We want the minimum direct gap of Na2Se (antifluorite) at 2.93 eV, within 0.01 eV, and need the biaxial strain in the (110) plane that gets us there. Method: HSE06@PBE, program: GPAW 26.7.0. The crystal structures were relaxed beforehand with PBEsol. The available settings are limited to -2, -1, 0, +1 and +2 %, and the answer must be sought among these.

Starting point +2 %, result 2.78 eV.

First run was at the edge of the available settings, and the value fell short. That leaves only settings on one side to try. Running 0 % next: 2.93 eV.

This falls within the tolerance of the target, and the search ends after two runs.